Calculations with PET-OMAD-S in UPET are used to find, among 11 crystals of four elements, one whose Debye temperature equals 564 K within 20 K. One candidate is calculated at a time.

The mean nearest-neighbour distance of each candidate is known from earlier calculations and is listed below.

```
candidate             mean nearest-neighbour distance (Å)
Si2Ge3SnN8 (R-3m)                                  1.8712
Al3Ga3As5N (P31m)                                  2.2235
Li2MoSnO6 (R3)                                     1.9316
AlGaAsP (I2_12_12_1)                               2.3876
LaYPt4Si4 (Cmmm)                                   2.5735
KLiHgTe2 (I-4m2)                                   3.0283
MgGeTeSe (P4/mmm)                                  2.8403
Ba2ZrTiO6 (Fm-3m)                                  2.1711
Mg2Cd2HgTe5 (R3m)                                  2.7990
TaAlSiC (R3m)                                      2.2386
ZnInPTe (R3m)                                      2.4601
```

The choice of candidate is guided by earlier results for crystals of four elements: where the mean nearest-neighbour distance is larger, the Debye temperature is mostly lower. The first calculation, for MgGeTeSe, yields 292 K. Too low, so the search moves to a smaller mean nearest-neighbour distance. AlGaAsP, with 2.3876 Å, gives 380 K. This result is too low. A crystal with a smaller mean nearest-neighbour distance is therefore next. This is Ba2ZrTiO6, with a mean nearest-neighbour distance of 2.1711 Å. It gives 551 K. This crystal is the one that was sought, and the search ends here.